Find which of 12 films that contain gallium has an electron affinity within 0.04 eV of 4.67 eV. Each candidate is calculated in turn, using PBE in VASP 6.6.1.

The following table lists the band gap for each candidate, taken from earlier calculations.

```
candidate        crystal structure                    film  band gap (eV)
Ga5AsP4(100)                  Imm2                   3.9 Å            1.9
GaInS3(010)                     Cm                   5.7 Å            1.3
AlGaIn2As4(010)                 Cm                   4.2 Å            1.7
Ga2InAs3(100)                I-4m2                  10.4 Å            0.7
GaIn2N3(100)                Cmc2_1                  10.4 Å            0.5
Ga2PN(11-20)                  P3m1                   5.3 Å            1.0
AlGa2N3(010)                  Imm2                   9.5 Å            1.9
AlGa5As6(010)                   Cm                   6.1 Å            0.4
LiGaSe2(11-20)                   –  8 Å, Se at the surface            1.3
AlGaPN(11-20)                 P3m1                   5.3 Å            1.0
GaBP2(11-20)                  P3m1                   3.5 Å            1.3
GaCuS2(11-20)                 P3m1                   7.6 Å            0.8
```

In earlier results for films that contain gallium, the band gap and electron affinity mostly move in opposite directions, a larger band gap going with a smaller electron affinity. This shapes the choice. Starting with GaBP2(11-20), the calculated electron affinity is 4.29 eV. Too low, so GaCuS2(11-20) is tried next, with its smaller band gap of 0.8 eV. Result: 4.31 eV. The value is too low. Moving to a smaller band gap, AlGa5As6(010) (0.4 eV) gives 4.75 eV. A straight line through the last two results puts the target at a band gap of about 0.5 eV. Of those left, GaIn2N3(100) is nearest (0.5 eV) and gives 4.66 eV. This crystal therefore meets the requirement, which ends the search.